Matching a wanted effective hole mass within crystals of space group P31m

The goal is a crystal with an effective hole mass of 0.471 mₑ. A deviation of up to 0.050 mₑ is accepted. There are 11 crystals of space group P31m to choose from. We calculate them one by one with r2SCAN in GPAW 26.7.0. The following table lists the band gap of the candidates. All values come from earlier calculations.

| candidate | band gap (eV) |
|---|---|
| ZnBe5Cd3Hg3S12 | 1.24 |
| Cd5HgTe6 | 0.90 |
| AlGa5N6 | 2.73 |
| LuY3Al2O9 | 4.71 |
| Al5GaN6 | 4.40 |
| Al3B3SbP2N3 | 0.90 |
| Al6As3P2N | 1.31 |
| Lu2Y3AlO9 | 4.99 |
| Ga6SbAs5 | 0.61 |
| GeSn6C5 | 0.42 |
| Mg5ZnO6 | 3.71 |

Earlier work on crystals of space group P31m shows a trend. A larger band gap mostly comes with a larger effective hole mass. The next candidate is chosen with this in mind.

1. We start with LuY3Al2O9. The calculated effective hole mass is 1.579 mₑ.
2. Too high. The next candidate should have a smaller band gap. Cd5HgTe6, at 0.90 eV, gives 0.205 mₑ.
3. By a straight line through the last two results, the target needs a band gap of about 1.64 eV. We pick Al6As3P2N, whose band gap of 1.31 eV is closest. It gives 0.348 mₑ.
4. Too low. The next candidate should have a larger band gap. AlGa5N6, at 2.73 eV, gives 0.487 mₑ.

The crystal matches the target within the tolerance. The search ends.